### The band gap on the k-point mesh of crystals that contain silver and the search for a set value

Which of 14 crystals that contain silver has a band gap on the k-point mesh of 2.7 eV, within 0.1 eV? We calculate the band gap on the k-point mesh with PBE+U in VASP, one candidate at a time. Zero stands for any gap under 0.1 eV.

We already know the formation energy of every candidate from earlier calculations. Here they are.

| candidate | formation energy (eV/atom) |
|---|---|
| VAgF6 (P4_2nm) | -2.49 |
| Hf2NiAgF11 (C2/m) | -3.43 |
| KMnAgF4 (P4/mmm) | -2.44 |
| Eu2Al6AgSi4 (R-3m) | -0.24 |
| Co2Cu3Ag8O10 (Cm) | -0.61 |
| CrAgPtF6 (P31c) | -1.89 |
| NiAg3B3O7 (P-1) | -1.78 |
| Eu2AgGe3 (Fddd) | -0.53 |
| Cs2Ni3AgF12 (R-3m) | -2.25 |
| FeAgSi2O6 (C2/c) | -2.39 |
| Mn2Ag2O3 (P4_32_12) | -1.17 |
| Cr3AgF10 (P6_3mc) | -2.55 |
| V2Cu3AgF12 (Cmmm) | -2.31 |
| NiAg2P2O7 (C2/c) | -1.90 |

Among crystals that contain silver, earlier results link formation energy and band gap on the k-point mesh: those with a higher formation energy mostly have a smaller band gap on the k-point mesh. This helps us pick.

The first candidate is CrAgPtF6. Its band gap on the k-point mesh comes out at 1.1 eV.

Since the result is too low, we choose a crystal with a lower formation energy. This is Hf2NiAgF11, at -3.43 eV/atom. Its result is 3.0 eV.

Since the result is too high, we choose a crystal with a higher formation energy. This is Cr3AgF10, at -2.55 eV/atom. Its result is 2.7 eV.

So this is the crystal we were looking for.